The task is to find the thickness of a film with (100) faces at which the minimum direct gap of NaAg2SbS4 (I-42m) reaches 1.25 eV, within 0.01 eV. This is determined by calculations with PBE+D3(BJ) in CP2K 2026.2. The calculations were performed on structures previously relaxed with LDA. Settings other than 6.1, 9.1, 12.1 and 15.2 Å cannot be run.

A first calculation at 6.1 Å yields 1.32 eV.

Because the first run was made at an end setting and gave a value above the target, the search can continue on one side only. The next run uses 9.1 Å and gives 1.25 eV. This meets the target of 1.25 eV within the tolerance, and the search stops here.